Runs at different values of the biaxial strain in the (0001) plane were performed with PBEsol in the unnamed plane-wave code in order to bring the density of HfTiSi (P6_3/mmc) to 8.389 g/cm³, within 0.020 g/cm³. Runs are possible at -1.2, 0, +1.2 and +2.4 % only, and no other settings were considered.

A first run at 0 % gives 8.679 g/cm³. Because stretching a crystal usually lowers its density, and the current value is too high, the search was moved to +1.2 %. There, 8.538 g/cm³ was obtained.

A straight line through the last two results reaches the target at about +2.5 %. The nearest available setting, +2.4 %, gives 8.398 g/cm³. This result meets the target within the tolerance. The search was accordingly concluded, three runs having been made in all.